The question is which pressure brings the band gap of InB7N8 (Amm2) to 0.58 eV within 0.02 eV. It is answered by runs with rSCAN in GPAW. The structures were not relaxed with the method used here. They were relaxed with rev-vdW-DF2 first. Results can be obtained at 0, 1, 2 and 4 GPa only.

The search begins at 0 GPa, which gives 0.72 eV. The first run used an end setting. Its result is too high. So the remaining candidates all lie on one side. The run at 1 GPa comes next. It yields 0.59 eV. This lies within the tolerance. The search ends after two runs.